For CsCl (CsCl type), the question is which thickness of a film with (110) faces gives a band gap of 5.740 eV within 0.004 eV. Each run is an HSE06@PBE calculation in GPAW 26.7.0. Before these calculations, all structures had been relaxed with LDA. The entries for this crystal cover 8.4, 11.2, 14 and 16.8 Å and no other settings.

A first calculation at 8.4 Å yields 5.631 eV. A value below the target at the end of the range leaves only one direction open. The run with 14 Å comes next and gives 5.734 eV. Continuing in the same direction, the run at 16.8 Å gives 5.743 eV. This is within the tolerance of the target, and the search ends after three runs.